Which of 8 crystals of space group Fdd2 has a density of 10.484 g/cm³, within 0.200 g/cm³? The density is calculated for one candidate at a time with PET-OMat-S in UPET 0.3.1.

Known beforehand is the mean atomic mass of every candidate:

| candidate | mean atomic mass (u) |
|---|---|
| Sr2AlPd2 | 83 |
| TiSiGe | 50 |
| TaSiGe | 94 |
| TiGaSb | 80 |
| TiAlSi | 34 |
| Hf2Al3 | 88 |
| WSiGe | 95 |
| CoCuSb4 | 102 |

The candidates are crystals of space group Fdd2. In earlier results for such crystals, a higher mean atomic mass mostly went with a higher density. This rule guides the search.

First comes Hf2Al3, with a density of 7.978 g/cm³. The value is too low. So the next pick is WSiGe, whose mean atomic mass is higher, at 95 u. It gives 10.833 g/cm³. A straight line through the last two results puts the target at a mean atomic mass of about 94 u. Of the candidates left, TaSiGe is closest, at 94 u. It gives 9.992 g/cm³. After three runs, the search stops here. The wanted crystal should have a mean atomic mass from 94 u to 95 u. This follows from the results so far and the search rule. No remaining candidate lies in that window. The closest result was for WSiGe, with 10.833 g/cm³.